# Dependence of the minimum direct gap of Ba2TiSnO6 (P4/mmm) on pressure

The question is at which pressure the minimum direct gap of Ba2TiSnO6 (P4/mmm) comes to 3.189 eV to within 0.010 eV. It is answered by calculations with PBEsol in GPAW. Only the settings 0, 4, 8 and 16 GPa are available for the calculations.

An initial run at 0 GPa returns 2.954 eV. Since the result at the extreme setting was already too low, the search continues on the one remaining side with 4 GPa, which gives 3.039 eV. A straight line through the last two runs reaches the target at about 11.1 GPa. The nearest available setting is 8 GPa, which gives 3.110 eV. Drawing a straight line through the two latest results puts the target near 12.5 GPa, so the next run is at 16 GPa. It gives 3.194 eV. This meets the target of 3.189 eV within the tolerance, and the search stops here.